# Finding the biaxial strain in the (0001) plane that gives CdHgSeS (R3m) a desired density

At which biaxial strain in the (0001) plane does the density of CdHgSeS (R3m) come to 6.844 g/cm³, within 0.020 g/cm³? We settle this by calculations with PBEsol in VASP 6.6.1. Calculations are available only at the following settings: -4.5, -3, -1.5 and 0 %.

We begin at -3 % and obtain 6.778 g/cm³. The value so far is too low. Since stretching a crystal usually lowers its density, the next setting to try is -4.5 %, which gives 6.896 g/cm³. The search ends without a match. The target of 6.844 g/cm³ lies between the results for -4.5 % and -3 %, two neighbouring settings, yet neither is close enough. Of the two, -4.5 % comes nearest, with 6.896 g/cm³. Interpolating linearly between them places the target at roughly -3.8 %.